Target: a density of 5.552 g/cm³ for Sc2AlInN4 (Imma), within 0.010 g/cm³. The setting to vary is the pressure. All runs use PET-OMat-S in UPET. Only 0, 3, 6 and 9 GPa can be used. Other settings are not available for runs.

A first calculation at 0 GPa gives 5.322 g/cm³. The value so far is too low. It is known that pressure raises the density. The next setting is therefore 3 GPa. It gives 5.404 g/cm³. The last two runs define a straight line. It meets the target near 8.4 GPa. The run is made at 9 GPa, the nearest setting, and gives 5.552 g/cm³. This lies within the tolerance. The search took three runs.